The question here is which of 12 crystals that contain tungsten has a formation energy of −0.37 eV/atom, within 0.03 eV/atom, where the formation energy is calculated with PBE in SIESTA one candidate at a time.

For guidance, the table below gives the known mean atomic mass of each candidate.

| candidate | mean atomic mass (u) |
|---|---|
| W3MoSi8 (Cmmm) | 73 |
| NbW2 (Fmmm) | 154 |
| ReW4 (C2/m) | 184 |
| YTaW3Mo (R3m) | 153 |
| W4Si5Ge3 (Cm) | 91 |
| IrW (CsCl type) | 188 |
| AlWMo2N4 (Cm) | 57 |
| TaWC (C2/m) | 126 |
| SrLaTlWO6 (F-43m) | 71 |
| W2MoSe9 (Cmmm) | 98 |
| TaWMoAs3 (P3m1) | 114 |
| Ni4W (I4/m) | 84 |

For crystals that contain tungsten, earlier results suggest that the mean atomic mass and the formation energy mostly rise together, so those with a higher mean atomic mass tend to have a higher formation energy. This guides the choice.

The first candidate is YTaW3Mo, and its formation energy comes out as 0.10 eV/atom. The target lies below this value. The next crystal should have a lower mean atomic mass, and TaWMoAs3, at 114 u, is chosen. Its result is −0.13 eV/atom. A linear estimate based on the last two results points to a mean atomic mass of about 73 u. Among the candidates still open, W3MoSi8 (73 u) is nearest, giving −0.38 eV/atom. This is the crystal we were looking for, so the search ends here, after three runs.